The aim is to find the biaxial strain in the (0001) plane at which In3BiO6 (R3) has a volume per atom of 13.58 Å³, within 0.02 Å³. Method: LDA in SIESTA 5.4.2. The search is limited to -1, 0, +1 and +2 %, as runs at other settings are not possible.

Starting at 0 % gives 13.42 Å³. +1 % comes next, because stretching a crystal usually gives it more volume and the value so far is too low. It gives 13.52 Å³. The last two results, joined by a straight line, hit the target at about +1.6 %. A run at +2 %, the nearest setting, gives 13.62 Å³. The search ends without a match. The target of 13.58 Å³ falls between the results for +1 % and +2 %, which are adjacent settings, and both miss the tolerance. +2 % comes closest at 13.62 Å³. Linear interpolation puts the target near +1.6 %.